**Dependence of the maximum zone-centre phonon frequency without LO shift of HfNiGe (half-Heusler) on biaxial strain in the (001) plane**

The question is at which biaxial strain in the (001) plane the maximum zone-centre phonon frequency without LO shift of HfNiGe (half-Heusler) reaches 237.39 cm⁻¹, within 1.00 cm⁻¹. Calculations with MACE-MPA-0+D3(BJ) in MACE answer it. Calculations are available only at -2, -1, 0, +1 and +2 %, so the answer must be chosen from these settings.

At 0 %, the starting point, the result is 231.55 cm⁻¹.

The value is below the target. As a single point gives no direction, the next run is at -1 %, which yields 238.05 cm⁻¹.

This meets the target of 237.39 cm⁻¹ within the tolerance, and no further runs are needed.

An interpolation between runs gives about -0.90 % as the setting for exactly 237.39 cm⁻¹.